The task is to find a crystal with a transverse speed of sound of 2.024 km/s, within 0.060 km/s, among 11 crystals that contain arsenic. Each candidate is calculated separately with SevenNet-0 in SevenNet 0.13.0. The table below lists the mean nearest-neighbour distance of each candidate, as known from earlier calculations.

```
candidate             mean nearest-neighbour distance (Å)
AlGa2SbAs2 (Imm2)                                   2.525
In6Sb2AsP3 (Cm)                                     2.634
Y2Si3As4O3 (P-42_1m)                                2.070
Al3In3SbAs4P (Cm)                                   2.504
In8As5P3 (Pm)                                       2.610
Al2AsP (P-4m2)                                      2.410
MnCoAs2P2 (P2/m)                                    2.303
AlGa3Cd4As4S4 (R3m)                                 2.439
Al3GaSbAs2P (Pm)                                    2.456
GaB4AsP4 (R3m)                                      2.006
FeAsI (Pmn2_1)                                      2.446
```

Among crystals that contain arsenic, a larger mean nearest-neighbour distance has in earlier results mostly gone together with a lower transverse speed of sound. The search draws on this tendency.

The first candidate is Al2AsP. Its transverse speed of sound comes out as 3.461 km/s.

This is too high, so a crystal with a larger mean nearest-neighbour distance comes next. It is In6Sb2AsP3, with a mean nearest-neighbour distance of 2.634 Å, and it gives 1.693 km/s.

By a linear estimate from the last two results, the target corresponds to a mean nearest-neighbour distance near 2.592 Å. The closest remaining candidate is In8As5P3 (2.610 Å), which yields 1.989 km/s.

The result falls within the tolerance around the target. This crystal is therefore the one looked for, found after three runs.